Finding a target ionisation energy among films that contain silicon

The aim was to find, among 13 films that contain silicon, one whose ionisation energy is 5.98 eV to within 0.10 eV. I used SCAN in VASP 6.6.1 and calculated one candidate at a time. For the structures I relied on a prior relaxation with PBE. Earlier calculations give the band gap of all candidates, as listed below.

| candidate | crystal structure | film | band gap (eV) |
|---|---|---|---|
| TiSiO4(010) | Cmmm | 15.9 Å | 1.25 |
| SiO2(001) | P4_12_12 | 7.1 Å | 3.93 |
| Mg2Si(110) | – | 11 Å, Mg at the surface | 0.52 |
| SiC2(11-20) | P3m1 | 5.9 Å | 0.51 |
| SiGe2Sn(100) | C2/m | 20.5 Å, H-capped | 0.19 |
| Si5Ge2C(100) | I-4 | 13.2 Å | 0.54 |
| TiPtSi(110) | half-Heusler | 10.4 Å | 0.19 |
| Si3N4(0001) | P6_3/m | 4.4 Å | 1.45 |
| Si5S2O8(001) | – | 9 Å, S at the surface | 3.26 |
| Si4SeO7(010) | – | 9 Å, Se at the surface | 1.03 |
| SiGeO4(001) | P2_1/c | 4.7 Å | 1.94 |
| SnSiO4(100) | P-42_1m | 9.1 Å | 2.29 |
| Si2N2O(110) | Cmc2_1 | 18.9 Å | 4.19 |

Among films that contain silicon, earlier results show that those with a larger band gap mostly have a higher ionisation energy. I used this to guide the choice.

My first calculation was for SiC2(11-20). The result is 5.20 eV. Too low, so I looked for a larger band gap and took Si4SeO7(010) (1.03 eV). The result is 5.95 eV. This crystal is the one I was looking for.